# Finding the biaxial strain in the (100) plane at which Al2In4SbAs5 (Cm) reaches a target band gap

The band gap of Al2In4SbAs5 (Cm) depends on the biaxial strain in the (100) plane. Using r2SCAN in VASP, we search for the setting that brings it to 0.614 eV, within 0.003 eV. Only the settings -2, -1, 0, +1 and +2 % can be used in the calculations.

Starting at -2 %, the value comes out as 0.620 eV. An initial value above the target, obtained at the limit of the range, left settings on only one side to try. Next was 0 %: 0.589 eV. Between -2 % and 0 % the value passes the target. The setting -1 % in this interval is tried next and yields 0.613 eV. Since this is within the tolerance, the search is complete.